### Band gap of PtSnS4 (single layer) as a function of biaxial strain in its plane

At which biaxial strain in its plane does the band gap of PtSnS4 (single layer) come to 1.463 eV, within 0.004 eV? Calculations with TPSS in VASP 6.6.1 are used to answer this. Geometries come from a prior relaxation with PBE. Results can be obtained for 0, +0.5, +1 and +2 %, and for no setting in between or beyond.

The first run, at 0 %, gives 1.383 eV.

Starting from an extreme setting gave a value that is too low. That leaves settings on one side only, and the next run, with +1 %, gives 1.425 eV.

The linear estimate from the last two runs is about +1.90 %. The closest setting that can be run is +2 %, and it gives 1.463 eV.

This is within the tolerance, and the search ends here.